The maximum zone-centre phonon frequency without LO shift of SiO2 (P6_422) depends on the biaxial strain in the (0001) plane. The aim is a value of 1057.48 cm⁻¹, within 3.00 cm⁻¹. The runs use rigid-ion Morse in LAMMPS. Calculations are available only at 0, +1.5, +3 and +4.5 %.

Run 1 is at 0 % and gives 1076.87 cm⁻¹. A value that is too high came from the first run. That run used a setting at the end of the range. The remaining candidates all lie on one side. +1.5 % comes next. The result is 1058.13 cm⁻¹. This is within the tolerance. The search ends here.